Matching a desired transverse speed of sound within a set of crystals that contain aluminium

The task is to pick, from 13 crystals that contain aluminium, a crystal with a transverse speed of sound of 1.625 km/s within 0.100 km/s. We calculate the transverse speed of sound with PET-OMAD-S in UPET, one candidate at a time. We already know the mean atomic mass of every candidate, as the table below shows.

| candidate | structure | mean atomic mass (u) |
|---|---|---|
| Sc5AlN6 | Cm | 27.98 |
| AlInB4Sb6 | Cm | 76.30 |
| ScAlBi2 | R-3m | 122.47 |
| AlBSbP | P3m1 | 47.63 |
| Ta2Al5Cu | P4/mmm | 70.04 |
| GaAlSb2 | I-42d | 85.06 |
| Al2PN | R-3m | 24.74 |
| AlRu4Si3 | Im-3m | 64.44 |
| Mg2AlAgTe4 | I-42m | 86.73 |
| Al5Sb4As | Cm | 69.69 |
| Y2Sc6AlInN10 | P1 | 36.47 |
| AlGa2P3 | I-4m2 | 43.23 |
| AlAgSe2 | I-42d | 73.20 |

For crystals that contain aluminium, a higher mean atomic mass mostly goes with a lower transverse speed of sound, as earlier results show. We use this to choose among the candidates. A first calculation for AlRu4Si3 yields a transverse speed of sound of 3.628 km/s. This is too high, so we turn to a crystal with a higher mean atomic mass: ScAlBi2, with 122.47 u. It gives 1.659 km/s. The result for ScAlBi2, 1.659 km/s, is within the tolerance, so the search ends here after two runs.